**Adjusting the biaxial strain in the (001) plane to set the strain normal to the plane of ZnCd3Te4 (Cm)**

Using bond-order in LAMMPS, we look for the biaxial strain in the (001) plane that gives ZnCd3Te4 (Cm) a strain normal to the plane of -2.99 %, within 0.30 %. We are restricted to the settings -3, -1.5, +1.5 and +3 %, since these are the only ones for which calculations can be run.

A first calculation at +1.5 % yields -1.37 %. The value so far is too high. Since a crystal that is stretched in a plane usually gets thinner across it, the next setting lies on the side that corrects this, and it is +3 %. It gives -2.78 %. The result meets the target of -2.99 % within the tolerance, which ends the search after two runs.